The task is to find a transverse speed of sound of 1.92 km/s, within 0.07 km/s, among 11 crystals that contain tin. Candidates are calculated one at a time using PET-OMAD-S in UPET 0.3.1.

For every candidate, the mean atomic mass is known beforehand and given below.

```
candidate	structure	mean atomic mass (u)
Si4GeSn2C	Cm	54
Ga2CdSnSb4	Cm	107
InCuAu2Sn	P3m1	138
NaSnN	P6_3mc	52
Li4Cd2GeSnS8	Pm	44
Si7Ge3Sn4	R3m	64
Si3Sn	P3m1	51
Si8Ge2SnC	P1	42
TiSnS4	Imma	49
SiGeSnPb5	P222	157
LuRu2Sn	Heusler	124
```

For crystals that contain tin, earlier results link a higher mean atomic mass to a lower transverse speed of sound in most cases. Candidates are picked with this in mind.

We begin with NaSnN, which gives 2.86 km/s.

The result exceeds the target. We move to a higher mean atomic mass and take Ga2CdSnSb4 (107 u), which yields 1.91 km/s.

The result is close enough to 1.92 km/s, and this crystal completes the search.